## Finding a crystal with a given band gap among crystals of space group Pm

There are 9 crystals of space group Pm to choose from. The aim is a band gap of 0.340 eV, within 0.030 eV. Candidates are calculated one after the other with PBEsol in PySCF. Before these calculations, all structures were relaxed with r2SCAN.

The mean atomic mass requires no new calculation. The table shows it for every candidate.

| candidate | mean atomic mass (u) |
|---|---|
| SiGe4SnN8 | 39 |
| Si3Ge3Sn2 | 67 |
| TaNb3Si3Ge | 77 |
| Al2In2SbAs3 | 79 |
| Al2In2BiAs3 | 90 |
| Al2In2As3P | 67 |
| Si7Ge | 34 |
| Al5Ga2In3As10 | 68 |
| In8As5P3 | 87 |

Among crystals of space group Pm, a higher mean atomic mass mostly goes with a smaller band gap. We use this to guide the search. The search starts with Al2In2BiAs3, which gives 0.000 eV. The result lies below the target. We therefore turn to a crystal with a lower mean atomic mass: Al2In2SbAs3, at 79 u. Its value is 0.319 eV. With this result the target is met. The search ends here.